Among 12 crystals with the Heusler structure, one with a mean nearest-neighbour distance of 2.59 Å, within 0.01 Å, is sought. Calculations use PET-OMat-S in UPET, for one candidate at a time.

For all candidates, the mean atomic mass is known in advance. It is given below.

```json
[
  {"candidate": "Cu2PdSn", "mean atomic mass (u)": 88},
  {"candidate": "LiGa2Ru", "mean atomic mass (u)": 62},
  {"candidate": "AlNi2Ag", "mean atomic mass (u)": 63},
  {"candidate": "Li2TiAl", "mean atomic mass (u)": 22},
  {"candidate": "CdCu2Pb", "mean atomic mass (u)": 112},
  {"candidate": "NiRh2Sn", "mean atomic mass (u)": 96},
  {"candidate": "AlOs2W", "mean atomic mass (u)": 148},
  {"candidate": "Ta2CoMo", "mean atomic mass (u)": 129},
  {"candidate": "VRh2Sn", "mean atomic mass (u)": 94},
  {"candidate": "CaCdPt2", "mean atomic mass (u)": 136},
  {"candidate": "LiErHg2", "mean atomic mass (u)": 144},
  {"candidate": "CrAlCo2", "mean atomic mass (u)": 49}
]
```

In earlier results for crystals with the Heusler structure, the mean atomic mass and the mean nearest-neighbour distance mostly rise together. A higher mean atomic mass thus points to a larger mean nearest-neighbour distance. This guides the choice.

1. We start with Cu2PdSn. The calculated mean nearest-neighbour distance is 2.70 Å.
2. Too high. The next candidate should have a lower mean atomic mass. LiGa2Ru, at 62 u, gives 2.63 Å.
3. A linear estimate from the last two results points to a mean atomic mass near 47 u. The closest remaining candidate is CrAlCo2 (49 u). Its result is 2.47 Å.

The target was 2.59 Å. By the data and the search rule, the wanted mean atomic mass lies between 49 u and 62 u. None of the remaining candidates lies in this range. The closest was LiGa2Ru, at 2.63 Å. So the search found no crystal.